Finding the thickness of a film with (100) faces at which InCd2CuS4 (I-42m) reaches the wanted minimum direct gap

At what thickness of a film with (100) faces does the minimum direct gap of InCd2CuS4 (I-42m) come to 1.176 eV, within 0.030 eV? The runs below, done with PBEsol+D3 in GPAW 26.7.0, answer this. The crystal structures were relaxed beforehand with a different method, r2SCAN. Keep in mind that we can run it at 5.6, 8.5, 11.3 and 14.1 Å, and at no other setting.

At 14.1 Å, the first calculation gave 0.853 eV. The first run was at one end of the available settings, and its result came out too low. That leaves only the settings on one side, so the next run used 11.3 Å, which gives 0.955 eV. That step went the right way but not far enough, so the next run was at 5.6 Å, further on. It gave 1.423 eV. Between 5.6 Å and 11.3 Å the result passes the target, so 8.5 Å was next. It came out at 1.157 eV. That meets the target within the tolerance, so there was no need to go further. In all, the search used four runs.